### Search over strain along [001] under uniaxial stress for a wanted volume per atom of AlGaBiAs (Pmm2)

Runs with PET-OMAD-S in UPET 0.3.1 were made to find the strain along [001] under uniaxial stress at which AlGaBiAs (Pmm2) had a volume per atom of 26.994 Å³, within 0.020 Å³. Calculations could be carried out only at -1, 0, +1 and +2 %.

At 0 %, the first run gave 27.041 Å³.

Because stretching a crystal usually gives it more volume, a result that was too high indicated which side to search next. The workflow ran −1 % and obtained 26.962 Å³.

The target of 26.994 Å³ fell between the results of −1 % and 0 %, two neighbouring settings, and neither result was within the tolerance. The search therefore ended without a match. Of the two, −1 % came closest, with 26.962 Å³. Interpolating linearly between the two results gave an estimate of about −0.6 % for the target.